Searching crystals of space group R-3 for a chosen density

Calculations with PBE in VASP search 14 crystals of space group R-3 for a density of 6.4 g/cm³, within 0.1 g/cm³, one candidate at a time. The known mean atomic mass of the candidates is collected in the following table.

| candidate | mean atomic mass (u) |
|---|---|
| La2TiZnO6 | 48.71 |
| La2AlFeO6 | 45.66 |
| VInB2O6 | 28.34 |
| LiBiO3 | 52.78 |
| LiSbO3 | 35.34 |
| MnSnO3 | 44.33 |
| ScIn3O6 | 48.54 |
| Li8TaO6 | 22.16 |
| CdSnF6 | 43.14 |
| VCrTe3 | 97.15 |
| Mn3TeO6 | 38.84 |
| MgTiO3 | 24.03 |
| Cr2Se3 | 68.18 |
| LiAsO3 | 25.97 |

For crystals of space group R-3, earlier results link a higher mean atomic mass to a higher density in most cases, and the search relies on this link.

We begin with ScIn3O6 and obtain 6.2 g/cm³.

To raise the result, the next candidate is LiBiO3, whose mean atomic mass of 52.78 u is higher. It gives 6.7 g/cm³.

To bring the result down, the next candidate is La2TiZnO6, whose mean atomic mass of 48.71 u is lower. It gives 6.4 g/cm³.

The search therefore ends with this crystal, after three runs.